In this example, the question is which of 12 crystals that contain tellurium has a mean nearest-neighbour distance of 2.5680 Å, within 0.0200 Å. We calculate the mean nearest-neighbour distance for one candidate at a time, using PBE+D3(BJ) in VASP 6.6.1. Before starting, here is the mean atomic mass of each candidate, which is already known.

```
candidate	mean atomic mass (u)
SnTeSe (Pm)	108.43
W2Te3Se (Pm)	138.24
HfTeSe (P-3m1)	128.35
Ta2NbTe6 (Cm)	135.60
Fe4Te3S (Amm2)	79.78
ScSb3Te3Se3 (R3m)	102.99
Ga3InTeSe3 (P3m1)	86.06
Pd2Te2SeS (P3m1)	96.51
AsTe3H (R-3)	91.75
GaIn3TeSe2S (P31m)	91.47
Mn4Te3Se (P4mm)	85.19
GeSnBi3SbTe8 (Cm)	140.06
```

Earlier results for crystals that contain tellurium show that those with a higher mean atomic mass mostly have a larger mean nearest-neighbour distance. We can use this to guide the choice.

We begin with AsTe3H. Its calculated mean nearest-neighbour distance is 2.3900 Å. That falls short, so the next candidate is SnTeSe, with a higher mean atomic mass of 108.43 u. Its result is 2.8322 Å. A straight line through the last two results puts the target at a mean atomic mass of about 98.46 u. Among the crystals left, Pd2Te2SeS comes nearest (96.51 u), and it gives 2.5779 Å. This crystal matches the target, which ends the search after three runs.